Here, PBE calculations in VASP 6.6.1 locate the biaxial strain in the (001) plane that gives ScInN2 (C2/m) a density of 6.247 g/cm³ to within 0.010 g/cm³. Runs are possible at -0.8, 0, +0.8 and +1.6 % only.

Starting at 0 %, the calculation gives 6.332 g/cm³. The current value is too high. It is known that stretching a crystal usually lowers its density. This points the search to +0.8 %, and the run there gives 6.271 g/cm³.

Continuing the same way, the search tries +1.6 %, which yields 6.211 g/cm³. Between the neighbouring settings +0.8 % and +1.6 % the result passes 6.247 g/cm³, yet neither setting reaches the tolerance. The search reports +0.8 % as the closest, with 6.271 g/cm³, and estimates from a straight line that the target lies at about +1.12 %.